## Finding the pressure that gives SiCO4 (C222_1) the wanted volume per atom

Goal: find the pressure at which SiCO4 (C222_1) has a volume per atom of 9.2 Å³, give or take 0.1 Å³. Method: SevenNet-l3i5 in SevenNet. Calculations were possible at 0, 5, 10 and 15 GPa, and at no other settings.

At 0 GPa the result is 10.8 Å³.

Pressure lowers the volume per atom. Given that the value is too high, 10 GPa is the sensible next setting, and it gives 9.2 Å³. Close enough to the target of 9.2 Å³. Done after two runs.